For ZnSnO3 (R-3), we look for the biaxial strain in the (10-10) plane that brings the volume per atom to 11.734 Å³, within 0.010 Å³. Each run uses SevenNet-l3i5+D3(BJ) in SevenNet 0.13.0. The settings we can actually compute are -0.5, 0, +0.5 and +1 %, and that is the full list.

At 0 %, our first calculation gives 11.675 Å³.

Right now we are too low. Here the physics helps: stretching a crystal usually gives it more volume. That points us to +0.5 %, which gives 11.738 Å³.

Close enough: the result sits within the tolerance, so the search ends here.

An interpolation between the runs gives about +0.468 % for exactly 11.734 Å³.